The aim here is to find the biaxial strain in the (100) plane at which Si3GeO8 (C2/m) attains a band gap of 3.599 eV, to within 0.030 eV. The answer comes from calculations with PBEsol, run in Quantum ESPRESSO. Within this study, a crystal can be computed at -1.5, -0.75, 0, +0.75 and +1.5 % only.

A first calculation at 0 % yields 3.870 eV.

The value exceeds the target. Since one point alone gives no direction, a further run follows at +0.75 %, yielding 3.730 eV.

The two latest results, joined by a straight line, suggest about +1.45 %. At +1.5 %, the closest available value, the calculation gives 3.592 eV.

The result falls within the tolerance, which concludes the search.